A target maximum gap near the Fermi level among aluminium-doped crystals

Among 11 aluminium-doped crystals, we look for a maximum gap near the Fermi level of 1.88 eV, within 0.08 eV. Calculations with PBE in VASP handle one candidate at a time.

For each candidate, the distance to the site's neighbours comes from earlier calculations. They are listed below.

```json
[
  {"candidate": "Ga2O3", "crystal structure": "R-3c", "defect": "Al-doped, cell of 40 atoms", "mean distance to neighbours (Å)": 1.96},
  {"candidate": "Ga7AsP6", "crystal structure": "Imm2", "defect": "Al-doped, cell of 28 atoms", "mean distance to neighbours (Å)": 2.39},
  {"candidate": "BeBr2", "crystal structure": "P3_121", "defect": "Al-doped, cell of 27 atoms", "mean distance to neighbours (Å)": 2.58},
  {"candidate": "ScTaPb2O6", "crystal structure": "Amm2", "defect": "Al-doped, cell of 30 atoms", "mean distance to neighbours (Å)": 1.84},
  {"candidate": "YSc2In2N5", "crystal structure": "R-3m", "defect": "Al-doped, cell of 30 atoms", "mean distance to neighbours (Å)": 2.20},
  {"candidate": "ZnCdSeS", "crystal structure": "Pmm2", "defect": "Al-doped, cell of 32 atoms", "mean distance to neighbours (Å)": 2.39},
  {"candidate": "GeSn3O8", "crystal structure": "Pmmm", "defect": "Al-doped, cell of 24 atoms", "mean distance to neighbours (Å)": 1.98},
  {"candidate": "SnSe2O6", "crystal structure": "Pa-3", "defect": "Al-doped, cell of 36 atoms", "mean distance to neighbours (Å)": 1.91},
  {"candidate": "Si7Ge3", "crystal structure": "Imm2", "defect": "Al-doped, cell of 30 atoms", "mean distance to neighbours (Å)": 2.44},
  {"candidate": "ZnF2", "crystal structure": "rutile", "defect": "Al-doped, cell of 24 atoms", "mean distance to neighbours (Å)": 1.86},
  {"candidate": "Si3GeSn2N8", "crystal structure": "Imm2", "defect": "Al-doped, cell of 28 atoms", "mean distance to neighbours (Å)": 1.96}
]
```

Earlier results for aluminium-doped crystals show a pattern. Those with a larger distance to the site's neighbours mostly have a smaller maximum gap near the Fermi level. That helps steer the search. The first candidate is Al-doped Si3GeSn2N8. Its maximum gap near the Fermi level comes out at 1.22 eV. The result is too low. The next pick is Al-doped ScTaPb2O6, with a smaller distance to the site's neighbours of 1.84 Å. It returns 1.88 eV. That makes this crystal the answer. It took two runs to find it.